Runs at different values of the biaxial strain in the (100) plane were performed with PBEsol in the unnamed plane-wave code in order to bring the in-plane stress of NbAs (I4_1md) to −4.4 GPa, within 0.7 GPa. The settings accessible to the calculations are restricted to -2.4, -1.2, +1.2 and +2.4 %.

A first run at −2.4 % gives −6.4 GPa.

Because more stretching needs more tensile stress, and the current value is too low, the search was moved to −1.2 %. There, −3.1 GPa was obtained.

The results for −2.4 % and −1.2 %, two adjacent settings, lie on either side of −4.4 GPa, and both lie outside the tolerance. −1.2 % gives the closest value, −3.1 GPa. A linear estimate between the two results places the target at about −1.7 %.